Let's find, for K2ZrMoO6 (P4/mmm), the pressure at which the change in volume per atom is -4.26 %, allowing 0.20 % either way. The calculations are done with r2SCAN in VASP 6.6.1. Here the choice is fixed in advance: a run is possible at 2, 4, 6 and 8 GPa and at no other setting.

Our first run is at 6 GPa, and it returns -3.37 %.

Too high, then. With a single point there's no telling which direction helps, so we try 2 GPa and get -1.20 %.

From a linear estimate based on the last two runs, the target should be near 7.6 GPa, so the next run is at 8 GPa, the nearest available, giving -4.36 %.

Close enough to -4.26 %, and the search ends after three runs.